For LiZnP (half-Heusler), the biaxial strain in the (111) plane is sought at which the band gap comes to 1.85 eV, within 0.01 eV. Each run is a calculation with HSE06 in Quantum ESPRESSO 7.5. The crystal structures had been relaxed beforehand with r2SCAN. The set of settings at which calculations were possible is limited to -3, -2, -1 and 0 %.

Calculated at -1 %, the value is 1.89 eV.

As the value is too high and the direction of change is not yet known, a further calculation is performed at -2 %. It gives 1.83 eV. The search ends without a suitable setting. Although 1.85 eV lies between the results for -2 % and -1 %, which are adjacent among the available settings, both fall outside the tolerance. Of these, -2 % comes closest, giving 1.83 eV, and a straight line between the two results would reach the target near -1.7 %.